This record follows a search for the pressure that brings the transverse speed of sound of ZrB2 (P6/mmm) to 5.79 km/s, within 0.01 km/s. All runs used PET-OMAD-S in UPET 0.3.1. Results can be looked up for the settings 0, 2.5, 5, 7.5 and 10 GPa, but not for any intermediate setting.

The search begins with a run at 2.5 GPa. The result is 5.74 km/s. The result is below the target. A single run does not tell us the direction, so a second one follows at 7.5 GPa, giving 5.83 km/s. A straight line through the two latest points meets the target at roughly 5.3 GPa, so the next run is at the nearest available setting, 5 GPa. It yields 5.79 km/s. This is within the tolerance, so the search stops here.